## Setting the density of CaO (rock salt) by means of the pressure

At what pressure does the density of CaO (rock salt) come to 3.73 g/cm³, within 0.02 g/cm³? Calculations with PBE+D3 in SIESTA 5.4.2 provide the answer. I could run the calculations only at the following settings: 0, 5, 10, 15 and 20 GPa.

At 0 GPa, the first calculation yielded 3.36 g/cm³. The last result was too low, and because pressure raises the density, the following run used 5 GPa. It returned 3.50 g/cm³. A straight line through the last two runs reaches the target at about 13.2 GPa. The nearest available setting is 15 GPa, and it gave 3.74 g/cm³. Since this value lies within the tolerance, no further runs were needed, and the search took three runs in total.